Target: an electron affinity of 2.565 eV (within 0.004 eV) for CaCl2 (Pnnm). The thickness of a film with (010) faces is varied and each setting is calculated with PBEsol in GPAW. Calculations are available only at 9.6, 12.8, 16 and 19.2 Å.

A first calculation at 19.2 Å yields 2.625 eV.

A value above the target at the end of the range leaves only one direction open. The run with 12.8 Å comes next and gives 2.562 eV.

With this run the target of 2.565 eV is reached within the tolerance, after two runs in all.